Using HSE12s in VASP 6.6.1, I searched for the biaxial strain in its plane at which the minimum direct gap of Sn4TeSe3 (single layer) equals 1.592 eV, within a tolerance of 0.008 eV. All structures had first been relaxed with HSE06, and the calculations were made on those. Only the settings 0, +0.75, +1.5 and +2.25 % can be run, and no values in between.

The calculation at 0 %, the first of the series, gave 1.425 eV. +0.75 % was tried next, because the first run, made at the end of the range of settings, gave a value that was too low and left candidates on one side only. It gave 1.486 eV.

Drawing a straight line through the last two results, one arrives at about +2.05 %. The closest setting available is +2.25 %, and it gave 1.595 eV. As this is within the tolerance, no further runs were needed. The search took three runs in total.